**Finding the share of Zn replaced by Cd that gives ZnS (zinc blende) a chosen band gap**

At what share of Zn replaced by Cd does the band gap of ZnS (zinc blende) reach 2.054 eV, within 0.060 eV? We answer this with calculations using PBEsol in Quantum ESPRESSO 7.5. Only the following settings are available for runs: 0, 25, 50, 75 and 100 %.

We begin at 100 % and obtain 0.971 eV. An initial calculation at the limit of the range gave a value below the target. Only settings in one direction are therefore left, and 75 % follows with 1.174 eV. The change was in the right direction but too small. Going further, to 50 %, we find 1.356 eV. The last step went the right way but not far enough, so we go further, to 0 %. This gives 2.091 eV. That is within the tolerance, and the search is complete.